Tuning Zn2Cd2SeS3 (P3m1) to a chosen strain normal to the plane by varying the biaxial strain in the (0001) plane

Our aim is a strain normal to the plane of −1.251 % for Zn2Cd2SeS3 (P3m1), within 0.200 %. The setting to vary is the biaxial strain in the (0001) plane, and each run is a PBEsol calculation in VASP 6.6.1. Runs can be done at -3, -1.5, +1.5 and +3 %, but not at any setting in between or beyond.

At −1.5 %, the first result is 1.145 %. The value we have is too high, and we know that a crystal that is stretched in a plane usually gets thinner across it. That points us to +3 %. This run gives −2.215 %. From a straight line through the two latest results, the target should be reached at about +1.7 %. Running at +1.5 %, the nearest option, gives −1.114 %. This result is close enough, so no further runs are needed.

For reference, here are all the runs in the order they were carried out.

```
strain (%)  normal strain (%)
−1.5                    1.145
3                      −2.215
1.5                    −1.114
```